**Matching a wanted minimum direct gap within a set of crystals that contain fluorine**

The question was which of 10 crystals that contain fluorine had a minimum direct gap of 4.5 eV, within 0.2 eV. The minimum direct gap was calculated with PBEsol in Quantum ESPRESSO, one candidate at a time. The formation energy of each candidate was known from earlier calculations and is listed in the following table.

\begin{tabular}{lrr}
\hline
candidate & structure & formation energy (eV/atom) \\
\hline
Na2LiScF6 & Fm-3m & -3.24 \\
NaAgH2F4 & C2/m & -1.81 \\
KAl2TlF8 & Cmmm & -3.17 \\
LiZnF3 & cubic perovskite & -2.32 \\
BaSnF6 & R-3m & -3.12 \\
BiCN2F & Cmcm & -0.52 \\
CsKClF & P4/mmm & -2.23 \\
Ge2OF5 & C2/m & -2.21 \\
Ca2Mg2OF6 & Pmmn & -3.52 \\
LiF & rock salt & -2.97 \\
\hline
\end{tabular}

In choosing among the candidates, use was made of earlier results for crystals that contain fluorine: those with a higher formation energy had mostly shown a smaller minimum direct gap.

Starting with Na2LiScF6, the calculation gave 6.2 eV. The result exceeded the target, and a candidate with a higher formation energy was chosen, LiZnF3 at −2.32 eV/atom. This gave 5.4 eV. This was too high, so a crystal with a higher formation energy was taken next: Ge2OF5, whose formation energy was −2.21 eV/atom. It gave 3.7 eV. As the value was below the target, CsKClF was calculated next, having a lower formation energy, −2.23 eV/atom. It gave 4.4 eV. It was thus the crystal that had been looked for, with a result matching the target of 4.5 eV.